The study seeks the biaxial strain in the (0001) plane at which TlBiS2 (R-3m) has a maximum zone-centre phonon frequency without LO shift of 233.1 cm⁻¹, within 0.6 cm⁻¹. We run PBE in GPAW to find it. Runs are available at -0.75, 0, +0.75 and +1.5 % and at no other setting.

The search begins at -0.75 %, which gives 234.2 cm⁻¹. With the first run at an end setting already too high, the search continues in the one direction left open. It tries +0.75 % and obtains 228.1 cm⁻¹. Since the results at -0.75 % and +0.75 % bracket the target, the next run uses 0 %, which lies between them, and yields 231.2 cm⁻¹. Settings -0.75 % and 0 % are neighbours, and their results enclose the target of 233.1 cm⁻¹. Neither result lies within the tolerance, so the search stops without a match. The nearest result belongs to -0.75 % (234.2 cm⁻¹), and a straight line between the two reaches 233.1 cm⁻¹ at roughly -0.48 %.